Among 10 films that contain aluminium, we look for an electron affinity of 3.837 eV within 0.020 eV. Candidates are run one after another with PBEsol in Quantum ESPRESSO 7.5. From earlier calculations, the band gap of every candidate is already known:

\begin{tabular}{lrrr}
\hline
candidate & crystal structure & film & band gap (eV) \\
\hline
GaAlSb2(11-20) & R3m & 4.3 Å & 1.16 \\
Li3Al2GaO6(010) & C2/m & 8.5 Å & 3.41 \\
AlInO3(10-10) & P6\_3/mmc & 8.5 Å & 1.42 \\
Al2In3P5(100) & I-4m2 & 4.0 Å & 1.59 \\
Al2BSbAs2(100) & Imm2 & 7.8 Å & 0.68 \\
Al4InAs3P2(11-20) & R3m & 4.0 Å & 1.90 \\
Al3Ga2AsP4(010) & Cm & 7.8 Å & 1.17 \\
Al2SbAs(110) & – & 8 Å, Sb at the surface & 0.43 \\
Al3As2P(11-20) & P3m1 & 7.9 Å & 1.10 \\
AlAs(11-20) & wurtzite & 14.0 Å & 1.33 \\
\hline
\end{tabular}

Among films that contain aluminium, a larger band gap has mostly gone with a smaller electron affinity in earlier results, and the search uses this as a guide.

A first run on Al3As2P(11-20) yields 4.391 eV.

The value lies above the target. Next is Al4InAs3P2(11-20), whose band gap of 1.90 eV is larger, and it gives 3.780 eV.

The linear estimate from the last two results is a band gap of about 1.83 eV. Al2In3P5(100), with 1.59 eV, is nearest among those left and gives 3.853 eV.

That matches the target of 3.837 eV, and the search among crystals stops here.